**On the pressure required for a given volume per atom of Ag (fcc)**

For Ag (fcc), the pressure is sought at which the volume per atom equals 16.8 Å³ within a tolerance of 0.1 Å³. The calculations are done with EAM in LAMMPS. Runs are possible at 0, 2, 4 and 6 GPa, and at no intermediate or other setting.

A first run is made at 4 GPa. It gives 16.5 Å³.

It is known that pressure lowers the volume per atom. As the value so far is too low, the next setting lies on the side this indicates, and the run at 2 GPa gives 16.8 Å³. This result is acceptable within the tolerance, which ends the search.